# Crystals that contain indium: screening by longitudinal speed of sound

Among 12 crystals that contain indium, one with a longitudinal speed of sound of 5.246 km/s within 0.100 km/s is sought. PET-OMat-S calculations in UPET treat one candidate at a time.

For every candidate the mean atomic mass is available beforehand:

```
candidate            mean atomic mass (u)
In4CoCu7 (P-3m1)                     80.3
GaIn2As2N (Cm)                       77.2
Mn4In5Ni (P4/mmm)                    85.3
Mn6GaInC2 (Fm-3m)                    53.8
In12BiSb2As3P6 (P1)                  93.4
ScAl2InN4 (Aem2)                     33.7
Al4GaInB2P8 (Pm)                     35.1
InTlAsP (Pmm2)                      106.3
MnIn2FeO6 (P-6m2)                    43.6
AlGaIn2Sb4 (Pmm2)                   101.7
Li3InCo2O6 (C2/m)                    29.1
Y2Sc2AlInN6 (Cm)                     41.1
```

In earlier results for crystals that contain indium, those whose mean atomic mass is higher mostly have a lower longitudinal speed of sound. The selection follows this rule, restricted to crystals that contain indium. The search begins with MnIn2FeO6, whose longitudinal speed of sound comes out at 6.397 km/s. Above target, so a higher mean atomic mass is needed. Mn6GaInC2, at 53.8 u, gives 5.314 km/s. The value lies within the tolerance, so this crystal is the answer to the search.